At which strain along [1-100] under uniaxial stress does the volume per atom of GaIn3Se4 (P3m1) reach 28.00 Å³, within 0.01 Å³? Calculations with PBE+D3(BJ) in VASP answer this. Calculations are available only at the following settings: -1.5, -1, -0.5 and 0 %.

The first run, at −0.5 %, gives 28.14 Å³. The value so far is too high. Since stretching a crystal usually gives it more volume, the next setting should lie on the side this indicates, so we try −1.5 %. It gives 28.00 Å³. The search therefore ends after two runs, since the result is within the tolerance.